## Reaching a target strain normal to the plane in Mn3Ga2Fe3 (Amm2) through the biaxial strain in the (010) plane

The question is at which biaxial strain in the (010) plane the strain normal to the plane of Mn3Ga2Fe3 (Amm2) reaches -1.4 %, within 0.2 %. I answered it with SevenNet-0 calculations in SevenNet. The set of possible settings is fixed: -3, -1.5, +1.5 and +3 %.

A first calculation at -1.5 % returns 1.2 %. So far the value is too high. The next setting follows from the fact that a crystal that is stretched in a plane usually gets thinner across it, which points to +1.5 %. Its result is -0.9 %. The last step went the right way but not far enough, so the next run is at +3 %, further along. It gives -1.5 %. That result is within the tolerance of the target, which ends the search.